rVV10 calculations in the unnamed plane-wave code are used to find the biaxial strain in the (001) plane at which the volume per atom of Ge2SnPbSe4 (Pm) equals 27.8 Å³ to within 0.1 Å³. Runs are available at 0, +0.75, +1.5 and +2.25 % and at no other settings.

Starting at 0 %, we get a result of 27.3 Å³. The value obtained so far is too low. Since stretching a crystal usually gives it more volume, the next run uses +1.5 %, which gives 27.9 Å³. That is within the tolerance, and the search stops here, after two runs in total. An interpolation between the runs suggests that the value would be exactly 27.8 Å³ at about +1.250 %.